**Finding the biaxial strain in the (0001) plane at which AlGaIn5N7 (R3m) reaches a target in-plane stress**

For AlGaIn5N7 (R3m), we look for the biaxial strain in the (0001) plane that gives an in-plane stress of -3.36 GPa within 0.70 GPa. Each run is a calculation with PBE in the unnamed plane-wave code. Each run must use one of the following settings: -2.4, -1.2, +1.2 and +2.4 %.

We begin at +1.2 % and obtain 3.10 GPa. It is known that more stretching needs more tensile stress. With the present value too high, the search therefore continues with -2.4 %, and the result is -7.08 GPa. From the last two runs, a linear estimate gives about -1.1 %. The next run is made at -1.2 %, the setting closest to it, with the result -3.43 GPa. The target of -3.36 GPa is reached at -1.2 %, with -3.43 GPa, after three runs in total.

A complete list of the runs, given in the order in which they were performed, appears in the table below.

```
strain (%)  in-plane stress (GPa)
1.2                          3.10
-2.4                        -7.08
-1.2                        -3.43
```